For Mn2NiAuSb2 (R3m), the pressure is sought at which the lattice parameter c equals 20.95 Å within a tolerance of 0.02 Å. The lattice parameter c is calculated with PBEsol using the unnamed code. Calculations are available only at 0, 2, 4, 6 and 8 GPa.

The first run, at 0 GPa, gives 21.33 Å. The value obtained so far is too high. Since pressure usually shortens the lattice parameters, the next setting is 4 GPa, which gives 21.12 Å. A linear estimate from the last two runs places the target at about 7.2 GPa. The run is made at 8 GPa, the nearest available setting, and gives 20.94 Å. This is within the tolerance of the target, and the search ends here.